Let us find the biaxial strain in the (0001) plane at which Si3Ge3Sn2C2 (R3m) reaches a mean nearest-neighbour distance of 2.2128 Å, to within 0.0020 Å. We try settings one at a time, calculating each with CP2K at the PBE level. Keep in mind that results can be obtained for -2.4, -1.2, 0, +1.2 and +2.4 % only, so those are the settings we can check.

The first run, at 0 %, gives 2.2325 Å.

With the result too high, we use a piece of physics: stretching a crystal usually moves its atoms apart. That puts the next setting at -1.2 %, and the calculation gives 2.2224 Å.

Using a linear estimate through the last two points gives about -2.3 %. The nearest setting is -2.4 %, and there the value is 2.2134 Å.

That is within the tolerance of the target, so no further runs are needed.